Using LDA in CP2K 2026.2, we search for the biaxial strain in the (0001) plane at which the mean nearest-neighbour distance of CaZn2P2 (P-3m1) comes to 2.4509 Å, allowing a deviation of 0.0030 Å. We can run the calculation only at -2, -1, 0, +1 and +2 %.

The first run, at 0 %, gives 2.4844 Å.

So far the value is too high. Given that stretching a crystal usually moves its atoms apart, the search turns to -2 %, where the calculation yields 2.4513 Å.

This lies within the tolerance, and the search ends after two runs.